At which biaxial strain in the (001) plane does the density of GaInN2 (P-4m2) come to 6.686 g/cm³, within 0.009 g/cm³? Calculations with PBEsol in VASP 6.6.1 answer this. The data set covers -3, -2, -1 and 0 % and no intermediate settings.

First, at -3 %: 6.817 g/cm³. So far the result is too high, and stretching a crystal usually lowers its density. This points to -1 % as the next setting. It gives 6.688 g/cm³. This is within the tolerance, so the search ends here.